Find, with LDA in CP2K, the biaxial strain in its plane that gives Al6Se5S (single layer) an ionisation energy of 5.967 eV within 0.004 eV. The geometries come from an earlier relaxation with PBEsol. Only the settings 0, +0.5, +1 and +2 % are available for runs.

First, at 0 %, the result is 6.005 eV. Since the first run, at an end setting, already gave a value that is too high, only one side is left. Next: +1 %, giving 5.959 eV. Since the target falls between 0 % and +1 %, the run at +0.5 % follows and gives 5.981 eV. Between neighbouring settings +0.5 % and +1 % the result passes 5.967 eV without coming within the tolerance. Best: +1 %, 5.959 eV. Interpolated estimate: about +0.82 %.